At which strain along [001] under uniaxial stress does Si3Ge2SnN8 (Pm) have a minimum direct gap of 2.358 eV? A deviation of up to 0.010 eV is accepted. The search uses PBE calculations run in the unnamed code. Runs are possible only at the following settings: -2, -1, 0, +1 and +2 %.

The first setting is +2 %. It yields 2.232 eV. Step one took the extreme setting. The value came out too low. This leaves settings on a single side. +1 % is chosen next. The result is 2.320 eV. Moving on in the same direction, the next run is at 0 %. The result is 2.393 eV. The settings 0 % and +1 % are neighbours in the range. The target of 2.358 eV lies between their results. Neither result is within the tolerance. The closer one is 0 %, with 2.393 eV. A straight line between the two results reaches the target at about +0.5 %.